The share of N replaced by Se required for a prescribed lattice parameter a in Zr4HfTiN6 (Cm)

I ask at which share of N replaced by Se the lattice parameter a of Zr4HfTiN6 (Cm) reaches 12.4429 Å, within 0.0400 Å, and answer this with PET-MAD-S 1.6 calculations in UPET. I could only run calculations at 0, 5.56, 8.33 and 16.67 %, so the answer is restricted to these settings.

At 16.67 %, the first calculation yields 12.9961 Å. I began at an extreme of the setting range and obtained a value above the target. That left settings on one side only, and I continued with 5.56 %, which yielded 12.4611 Å. This is close enough to 12.4429 Å to meet the tolerance, and I stopped there.